Which of 10 crystals that contain aluminium has a minimum direct gap of 4.2 eV, within 0.2 eV? We calculate the minimum direct gap with PBE+D3(BJ) in Quantum ESPRESSO 7.5, one candidate at a time. We start from the volume per atom of each candidate, which earlier calculations provide. The values are collected below.

| candidate | volume per atom (Å³) |
|---|---|
| AlB7N8 (Cm) | 9.545 |
| AlHO2 (Pnnm) | 7.000 |
| AlP (zinc blende) | 20.234 |
| Al4Se3S (Pm) | 23.756 |
| Al2Cu2Bi2S3Cl8 (P6_3/m) | 25.033 |
| AlN (zinc blende) | 10.473 |
| AlB7As8 (P-6m2) | 18.336 |
| Al2O3 (Pbcn) | 8.438 |
| AlN (wurtzite) | 10.419 |
| AlB3PN3 (P3m1) | 8.255 |

Earlier results for crystals that contain aluminium show that those with a larger volume per atom mostly have a smaller minimum direct gap. We use this to guide the choice.

The first candidate is Al2O3, and its minimum direct gap comes out as 5.5 eV. The value is too high, so we choose AlN (zinc blende), which has a larger volume per atom of 10.473 Å³. The calculation gives 4.1 eV. That is close enough to the target of 4.2 eV, so the search ends with this crystal after two runs.